The biaxial strain in the (0001) plane at which the volume per atom of GaInN2 (P3m1) equals 13.15 Å³ within 0.03 Å³ is sought. Calculations are carried out with PBEsol in VASP. Runs are restricted to the settings -1.2, 0, +1.2 and +2.4 %.

The search is started at 0 %, where 13.40 Å³ is found. So far the result is too high. It is known that stretching a crystal usually gives it more volume. The search is therefore moved to −1.2 %, and 13.17 Å³ is obtained. This result is accepted as within the tolerance, and the search is concluded.